Which share of In replaced by Al gives GaIn2Sb2P (I-4m2) a lattice parameter a of 4.236 Å, within 0.009 Å? Runs with LDA in CP2K settle it. Runs are possible only at the following settings: 0, 25, 50, 75 and 100 %.

At 100 % the result is 4.151 Å. Starting at the extreme setting left a value that is too low. Every remaining setting lies on one side. The next run uses 75 % and gives 4.193 Å.

A straight line through the last two runs reaches the target at about 49 %. The nearest available setting is 50 %, which gives 4.236 Å. This meets the target of 4.236 Å: 50 % gives 4.236 Å.